Which of 11 crystals that contain lead has a band gap of 0.871 eV, within 0.100 eV? Calculations in VASP with G0W0@PBE answer this, one candidate after another. Before these calculations, the structures were relaxed with another method. That method was PBEsol.

The table below lists the mean atomic mass of each candidate. These values are already known.

| candidate | mean atomic mass (u) |
|---|---|
| LaAlPbO4 (I4mm) | 62.44 |
| BaZrHfPbO6 (Pmmm) | 71.02 |
| PbAs2O6 (P-31m) | 50.34 |
| Pb4SeS3 (Pm-3m) | 125.49 |
| Ba2PbO4 (I4/mmm) | 77.98 |
| HfSiGePbO8 (P2) | 51.20 |
| Li3GaPbTe4 (P-43m) | 89.79 |
| Pb2TeSe (R-3m) | 155.24 |
| MgPbO3 (R3c) | 55.90 |
| BaSrHfPbO6 (F-43m) | 70.66 |
| CaPbC2O6 (R-3) | 36.73 |

For crystals that contain lead, earlier results link mean atomic mass and band gap. When the mean atomic mass is higher, the band gap is mostly smaller. This guides the search. The first candidate is HfSiGePbO8. Its band gap comes out at 2.663 eV. The result is too high. The search moves to a higher mean atomic mass. The next candidate is Li3GaPbTe4, at 89.79 u. It yields 0.933 eV. This crystal meets the target within the tolerance. No further candidates are needed.